The question is at which biaxial strain in the (0001) plane the band gap of Cd3TeS2 (P3m1) reaches 0.346 eV, within 0.010 eV. Calculations with HSE06 in PySCF answer it. These calculations start from structures relaxed with LDA. The calculations cover only the settings -3, -2, -1 and 0 %.

A first run is made at -2 %. The result is 0.436 eV. The result is too high, but one run cannot show which way to move. A second run at -1 % gives 0.508 eV. A straight line through the last two runs reaches the target at about -3.2 %. The nearest setting available is -3 %. It gives 0.349 eV. This lies close enough to the target of 0.346 eV. The search stops after three runs.